Matching a set Poisson's ratio for TaC (rock salt) by varying the share of Ta replaced by Hf

At which share of Ta replaced by Hf does the Poisson's ratio of TaC (rock salt) come to 0.2804, within 0.0030? Calculations with PET-OMAD-S, run in UPET 0.3.1, are used to find out. The settings open to calculation are limited to 0, 25, 50, 75 and 100 %.

At 25 %, the first calculation gives 0.2654. This lies below the target. To establish the direction, a second run is carried out at 0 %, which gives 0.2825. The result is within the tolerance, and no further runs are needed. By interpolation, a value of exactly 0.2804 corresponds to about 3.1 %.